Problem: which of 12 crystals of space group P3m1 that contain tin has a mean nearest-neighbour distance of 2.5825 Å, within 0.0090 Å? The mean nearest-neighbour distance is calculated with r2SCAN in VASP 6.6.1, one candidate at a time. For all candidates, the mean atomic mass is given below:

```
candidate     mean atomic mass (u)
ZnSn3S4                       68.7
CdSn2Te2Se                   114.0
CuAgSn2                      102.2
SiGe3Sn4                      90.1
NiAg2Sn                       98.3
Si3Ge4Sn8Pb                   95.7
Ge5Sn2Pb                     101.0
Cu3Au3Sn5Sb                  124.7
Ni2Cu3Au4Sn3                 121.0
Si7Sn9                        79.1
CoAuSn2                      123.3
V2GeSn                        73.3
```

Guide for the choice: in earlier results for crystals of space group P3m1 that contain tin, the mean nearest-neighbour distance is mostly larger where the mean atomic mass is higher. Candidate one, CuAgSn2, has a mean nearest-neighbour distance of 2.7515 Å. Too high. Next is Si7Sn9, chosen for its lower mean atomic mass of 79.1 u, and it gives 2.5810 Å. That matches the target of 2.5825 Å, and the search stops after two runs.